Using PBEsol in VASP, we searched for the strain along [0001] under uniaxial stress that brings the mean nearest-neighbour distance of GaInN2 (R3m) to 1.987 Å, with a tolerance of 0.001 Å. The set of settings we were able to run comprises -1, -0.5, 0, +0.5 and +1 % and nothing else.

We began at 0 % and obtained 1.992 Å.

Since stretching a crystal usually moves its atoms apart, and the value found so far was too high, the search shifted to −1 %, where the result was 1.987 Å. That is close enough to the target of 1.987 Å, and no further runs were needed.